## Searching over the strain along [0001] under uniaxial stress for a target mean nearest-neighbour distance in YAlO3 (R32)

For YAlO3 (R32), which strain along [0001] under uniaxial stress gives a mean nearest-neighbour distance of 1.994 Å, to within 0.001 Å? Calculations with SCAN, run in VASP, will tell us. Calculations can only be run at the following settings: -3, -2, -1 and 0 %.

Starting at -1 %, we obtain 2.000 Å. Our value is too high. It is known that stretching a crystal usually moves its atoms apart, so the search continues with -3 %. This gives 1.994 Å. The target of 1.994 Å is met within the tolerance, and the search ends here.